### Searching films with (10-10) faces for a crystal with a given ionisation energy

Among 15 films with (10-10) faces, we look for an ionisation energy of 5.46 eV within 0.10 eV, running HSE06@PBE calculations in GPAW 26.7.0 for one candidate at a time. A relaxation with PBEsol provides the crystal structures for these calculations.

Earlier calculations give the band gap for each candidate, as the table lists.

| candidate | crystal structure | film | band gap (eV) |
|---|---|---|---|
| BeO(10-10) | wurtzite | 18.7 Å | 7.38 |
| Pb6SeS5(10-10) | P-3m1 | 7.3 Å | 1.50 |
| GaP(10-10) | wurtzite | 13.3 Å | 2.01 |
| AlGa3In2As6(10-10) | P31m | 18.4 Å | 1.33 |
| Sr2MgH5I(10-10) | – | 9 Å, I at the surface | 3.02 |
| Al5GaN6(10-10) | P31m | 9.4 Å | 4.11 |
| CdHgS2(10-10) | P6_3mc | 3.6 Å | 2.16 |
| Mg4CdO5(10-10) | – | 14 Å, Cd at the surface | 2.89 |
| HgTe(10-10) | P3_121 | 10.4 Å | 0.93 |
| BP(10-10) | wurtzite | 11.0 Å | 1.27 |
| CdSe(10-10) | wurtzite | 7.5 Å | 2.12 |
| MgTe(10-10) | wurtzite | 7.9 Å | 3.29 |
| GaN(10-10) | wurtzite | 8.3 Å | 2.83 |
| GaInO3(10-10) | P6_3/mmc | 5.8 Å | 2.87 |
| SrCa2F6(10-10) | P-3m1 | 10.2 Å | 7.83 |

Among films with (10-10) faces, a larger band gap mostly goes with a higher ionisation energy, according to earlier results. The search uses this to pick candidates. The search begins with GaN(10-10). Its ionisation energy is 6.54 eV. The result is too high, so we move to a crystal with a smaller band gap: HgTe(10-10), with 0.93 eV. It gives 5.14 eV. The linear estimate through the last two points is a band gap of 1.36 eV. The nearest candidate still open is AlGa3In2As6(10-10), with 1.33 eV. The result is 5.21 eV. We are below the target and move to a larger band gap: GaP(10-10), at 2.01 eV, yields 5.63 eV. A linear estimate from the last two results suggests a band gap of roughly 1.73 eV. The closest remaining candidate is Pb6SeS5(10-10), with 1.50 eV, whose calculation yielded 5.49 eV. This is the crystal in question, and the search ends after five runs.